**Screening point defects in crystals that contain hafnium for a chosen defect formation energy**

The target is a defect formation energy of 1.851 eV, within 0.200 eV, among 9 point defects in crystals that contain hafnium. Each candidate is calculated separately with r2SCAN in the unnamed code.

The maximum shift of a host atom of the candidates, taken from earlier calculations, is listed below.

```
candidate   crystal structure                                              defect  max. shift of a host atom (Å)
Zr3Hf2N5                 C2/m                        Hf vacancy, cell of 29 atoms                           0.14
Hf2Ti5N7                 C2/m                        Hf vacancy, cell of 27 atoms                           0.20
HfNbW2C3                  R3m                    C interstitial, cell of 29 atoms                           0.15
HfTi4N5                  R-3m                        Hf vacancy, cell of 39 atoms                           0.09
HfTi3CN3                  R3m                        Hf vacancy, cell of 31 atoms                           0.10
ZrHf3Ti2N6               C2/m                        Ti vacancy, cell of 23 atoms                           0.12
Hf4N3                  I4/mmm           N vacancy (site 1 of 2), cell of 34 atoms                           0.08
HfNbW2O8                 P2/m  O vacancy (next to 2 Nb and 1 W), cell of 23 atoms                           0.53
Mg4ZrHfO8                C2/m   Hf-on-Mg antisite (4-fold site), cell of 28 atoms                           0.21
```

Earlier results for point defects in crystals that contain hafnium show that those with a larger maximum shift of a host atom mostly have a higher defect formation energy. This guides the choice.

The first candidate is the Hf vacancy in HfTi3CN3, with a defect formation energy of 4.677 eV. This is more than the target, which points toward a smaller maximum shift of a host atom. The N vacancy in Hf4N3, with 0.08 Å, gives -0.268 eV. That is too low, so a crystal with a larger maximum shift of a host atom comes next: the Hf vacancy in HfTi4N5, with 0.09 Å. It gives 1.977 eV. After three runs, the Hf vacancy in HfTi4N5 reaches the target with 1.977 eV.